The question is which of 12 crystals of space group R3 has a formation energy of -2.59 eV/atom, to within 0.10 eV/atom. We answer it with PBEsol calculations in VASP 6.6.1, one candidate at a time.

We collect the mean nearest-neighbour distance of the candidates, taken from earlier calculations, in the following table.

| candidate | mean nearest-neighbour distance (Å) |
|---|---|
| Co3MoGe4 | 2.3795 |
| Ti3MoGe4 | 2.5621 |
| Ru4SiGe3 | 2.4243 |
| SrSiSb | 2.7637 |
| ScTiGa2O6 | 1.9543 |
| Ru4SiSn3 | 2.5136 |
| In2CdGeO6 | 1.9949 |
| LiNb2AgO6 | 1.9611 |
| MgHgGeSnO6 | 1.9814 |
| Ru4SiPb3 | 2.5126 |
| ScTi2BiO6 | 2.0398 |
| AlIn6Sb7 | 2.7689 |

For crystals of space group R3, earlier results link a larger mean nearest-neighbour distance to a higher formation energy in most cases, which directs the search.

1. For Ru4SiSn3, the first candidate, we obtain a formation energy of -0.16 eV/atom.
2. To bring the value down, we select ScTiGa2O6, whose mean nearest-neighbour distance of 1.9543 Å is smaller, and obtain -2.55 eV/atom.

This crystal therefore matches the target of -2.59 eV/atom, and the search stops after two runs.